Among 13 crystals that contain nickel, we look for an elastic constant C44 of 92 GPa within 3 GPa. Candidates are run one after another, with MACE-MPA-0 in MACE.

We already have the volume per atom of every candidate from earlier calculations. The table shows them.

| candidate | volume per atom (Å³) |
|---|---|
| Al6Ni3Ag (P-3m1) | 14.834 |
| NiSn2 (P-3m1) | 21.075 |
| Mn2Ni3Au3 (P-4m2) | 14.447 |
| MnAlNiSi (F-43m) | 11.442 |
| Mn2Ni3Pd3N2 (P4mm) | 12.377 |
| Mn2Ni3Pd3 (P-4m2) | 13.451 |
| Fe3Ni2 (R-3m) | 11.677 |
| NiCu7 (Im-3m) | 11.914 |
| CoNiS2 (P-3m1) | 13.077 |
| FeNi2Si (Heusler) | 11.445 |
| Al5Ni2 (R-3m) | 14.201 |
| Ni2Ir2SiGe (P-6m2) | 12.652 |
| CoNiTe4 (P-3m1) | 23.422 |

For crystals that contain nickel, those with a larger volume per atom mostly have a lower elastic constant C44. We use this to choose the next candidate.

First candidate: Ni2Ir2SiGe, with 68 GPa. This is too low, so we pick a crystal with a smaller volume per atom: FeNi2Si, at 11.445 Å³. It gives 91 GPa. This crystal fits, and the search is done after two runs.